**Tuning the band gap of Cs4SnS4 (P-43m) by biaxial strain in the (001) plane**

The task is to find the biaxial strain in the (001) plane at which the band gap of Cs4SnS4 (P-43m) reaches 2.326 eV, within 0.006 eV. This is determined by calculations with PBEsol in VASP. Calculations are available only at the following settings: 0, +1.2, +2.4 and +3.6 %.

Run 1 at +2.4 % gives 2.237 eV.

As the value is too low and one run gives no direction, a second calculation is performed at 0 %, with the result 2.324 eV. The result is within the tolerance, so no further runs are needed. Total: two runs.